We screen 9 crystals of four elements for a minimum direct gap of 3.3 eV, within 0.1 eV, calculating one candidate after another with HSE06@PBE in GPAW. The calculations use structures relaxed with LDA.

The candidates, with their known mean atomic mass:

| candidate | structure | mean atomic mass (u) |
|---|---|---|
| Li2HfMoO6 | R-3 | 38.4 |
| LaYNb2O8 | C2 | 45.1 |
| Zn3BeCd4Te8 | Pm | 104.7 |
| NbInPb2O6 | P4/mmm | 71.8 |
| TaAlPb2O6 | P4/mmm | 71.8 |
| ZnAlGaS4 | I-4 | 41.5 |
| Ba4ZrSnO8 | C2/m | 63.4 |
| MgSnSeS | R3m | 63.5 |
| In2Cd3SiO8 | Cm | 51.6 |

Among crystals of four elements, a higher mean atomic mass has mostly gone with a smaller minimum direct gap in earlier results. The search uses this as a guide. The first candidate is ZnAlGaS4, with a minimum direct gap of 4.1 eV. Too high, so we move to a higher mean atomic mass: LaYNb2O8, with 45.1 u, gives 5.7 eV. With LaYNb2O8, the result moved away from the target despite its mean atomic mass. The mean atomic mass is thus only a partial guide, and the search proceeds. To lower the result, NbInPb2O6 is chosen for its higher mean atomic mass of 71.8 u. It gives 3.3 eV. The result is within tolerance, and the search ends with this crystal after three runs.